Picking one of the crystals of space group Pmn2_1 by its maximum zone-centre phonon frequency without LO shift

Out of 14 crystals of space group Pmn2_1, we wanted the one whose maximum zone-centre phonon frequency without LO shift is 350.68 cm⁻¹, give or take 10.00 cm⁻¹. Each candidate was calculated in turn with PET-MAD-S 1.6, using UPET. Here is the volume per atom of each candidate, taken from earlier calculations:

| candidate | volume per atom (Å³) |
|---|---|
| TiIrSi2 | 14.082 |
| InCuSe2 | 24.640 |
| IrSbS | 19.500 |
| IrBiS | 20.615 |
| Sr2LiInSb2 | 30.930 |
| Ti2SiSn | 17.677 |
| ZrPtSi2 | 15.744 |
| IrAsS | 16.964 |
| CuInS2 | 21.286 |
| Ag2SiSn | 19.913 |
| ZrTiN | 14.200 |
| Li3BiO4 | 11.905 |
| OsTeSe | 21.018 |
| Ag2PdSn | 17.722 |

A helpful pattern from earlier work on crystals of space group Pmn2_1 is that those with a larger volume per atom mostly have a lower maximum zone-centre phonon frequency without LO shift. We can use that to decide which candidate to try.

Starting with ZrPtSi2, the calculated maximum zone-centre phonon frequency without LO shift is 381.82 cm⁻¹.

The value is too high. Going to a larger volume per atom leads to IrAsS at 16.964 Å³, which gives 361.63 cm⁻¹.

The last two results, joined by a straight line, reach the target at a volume per atom near 17.626 Å³. Ti2SiSn is the nearest remaining candidate, at 17.677 Å³, and comes out at 356.01 cm⁻¹.

That is close enough to 350.68 cm⁻¹, so the search stops with this crystal.